**Thickness of a film with (001) faces required for a target surface energy in Li2O (Pnma)**

To find at which thickness of a film with (001) faces the surface energy of Li2O (Pnma) comes to 0.620 J/m², within 0.001 J/m², we ran calculations with HSE06 in the unnamed code. Only the settings 5.8, 8.7, 11.7 and 14.6 Å can be used for the calculations.

Starting at 5.8 Å, the calculation gives 0.542 J/m². The starting setting sat at the edge of what is available, and the value it produced is too low. That leaves only settings on one side. Running 8.7 Å next gives 0.605 J/m². Going the same way, further than before, the run at 11.7 Å gives 0.620 J/m². That result is close enough to 0.620 J/m², and the search stops.